**Searching crystals that contain rhodium for a target density**

Which of the 12 crystals that contain rhodium has a density of 6.74 g/cm³, within 0.20 g/cm³? To answer this, candidates were calculated one after another with SevenNet-0 in SevenNet. The following table gives the known mean atomic mass of each candidate.

| candidate | structure | mean atomic mass (u) |
|---|---|---|
| ZrRh | CsCl type | 97.1 |
| InRh | CsCl type | 108.9 |
| Ti2Al5Cu2Rh5 | P4mm | 62.3 |
| AlCuAgRh | F-43m | 75.3 |
| CuRh | WC type | 83.2 |
| Al2NiRh | P4/mmm | 53.9 |
| LiLuRhSb | F-43m | 101.6 |
| AlCuPtRh | F-43m | 97.1 |
| Rh3Ru7 | P-6m2 | 101.6 |
| AlRhMo | Pmmm | 75.3 |
| LiScRhSb | F-43m | 69.1 |
| AlRh | CsCl type | 64.9 |

Earlier data for crystals that contain rhodium suggest that the mean atomic mass and the density vary together: where the mean atomic mass is higher, the density is mostly higher as well. The choice of candidates followed this pattern. We began with AlCuAgRh, for which the density was calculated to be 8.62 g/cm³. To lower the value, a candidate with a lower mean atomic mass was selected. Al2NiRh, with 53.9 u, gave 6.91 g/cm³. This crystal thus satisfies the target of 6.74 g/cm³ and concludes the search.